We want to find the pressure at which the shortest interatomic distance of HfO2 (fluorite) comes to 2.178 Å, to within 0.003 Å, using r2SCAN calculations in the unnamed code. The setup allows runs at 0, 4.2, 7 and 50 GPa only, and nothing in between.

The search begins at 0 GPa, with a result of 2.191 Å. Our current value was too high. Physics helps here: pressure usually brings the atoms closer together. That fixes the side of the next setting, 4.2 GPa, and the run there gave 2.180 Å. This result is inside the tolerance, so the search is complete.